For TiS (WC type), I want to know at which strain along [0001] under uniaxial stress the minimum optical phonon frequency equals 368.17 cm⁻¹ to within 2.00 cm⁻¹. I run UPET with PET-OMAD-S at a series of settings to find out. For this question I am limited to the settings -2, -1, 0, +1 and +2 %, and I cannot place runs between them.

At +1 % I get 352.69 cm⁻¹.
This is too low. One run does not tell me which direction to go, so I made a second run at -1 %, which gives 367.73 cm⁻¹.
That is close enough to the target of 368.17 cm⁻¹, and the search ends here.